For AlGa2N3 (P3m1), the strain along [11-20] under uniaxial stress giving a transverse strain of −0.471 %, within 0.060 %, was sought. The runs used PET-MAD-S 1.6+D3(BJ) in UPET. Runs were available for -2.4, -1.2, +1.2 and +2.4 %, and only for these.

The first run, at −1.2 %, gave 0.283 %. The value so far was too high. Because a crystal that is stretched in one direction usually shrinks across it, the next run used +1.2 %, which gave −0.293 %. The straight line through the last two points crossed the target at about +1.9 %. At +2.4 %, the nearest setting, the result was −0.590 %. No setting met the tolerance. The target of −0.471 % lay between the results for the neighbouring settings +1.2 % and +2.4 %, but neither was close enough. The closest was +2.4 %, with −0.590 %, and a straight line between the two results reached the target at about +1.9 %.